Selecting a crystal from crystals that contain calcium by its minimum direct gap

The target is a minimum direct gap of 0.958 eV, within 0.200 eV, and the candidates are 13 crystals that contain calcium. Calculations with PBE in GPAW 26.7.0 are run for one candidate after another.

Earlier calculations provide the volume per atom for every candidate, as shown in the following table.

| candidate | structure | volume per atom (Å³) |
|---|---|---|
| CaMoO4 | I4_1/a | 13.45 |
| Ca3PbF8 | Cmmm | 14.96 |
| SrCaMg2H8 | P-3m1 | 16.66 |
| SrCaTiSnO6 | I-4 | 12.56 |
| Ca2Sn | antifluorite | 36.14 |
| CaMgF4 | Cmcm | 13.74 |
| Rb2CaHfSe4 | C2/m | 29.85 |
| CaHfTiPbO6 | I-4 | 12.85 |
| BaCaYNbO6 | F-43m | 14.87 |
| Ba3CaNb2O9 | P-3m1 | 15.07 |
| CaMg2Bi2 | P-3m1 | 30.68 |
| Rb2CaMgF6 | Fm-3m | 16.01 |
| CaTiS3 | P4mm | 24.09 |

Earlier results for crystals that contain calcium show that those with a larger volume per atom mostly have a smaller minimum direct gap. The next candidate is chosen with this in mind.

The first candidate is Rb2CaMgF6, with a calculated minimum direct gap of 6.767 eV. The last result exceeds the target, so Ca2Sn is calculated next, with a larger volume per atom of 36.14 Å³. It gives 0.740 eV. Because the value is too low, the search turns to CaMg2Bi2, which has a smaller volume per atom (30.68 Å³). The calculation gives 0.509 eV. The calculation for CaMg2Bi2 did not follow the rule of thumb and moved away from the target. This means the volume per atom does not account for everything, and further candidates are tried. Since the value is too low, a candidate with a smaller volume per atom is chosen next. This is Rb2CaHfSe4, whose volume per atom is 29.85 Å³, and its result is 1.095 eV. The search is complete after four runs, because this crystal matches the target within the tolerance.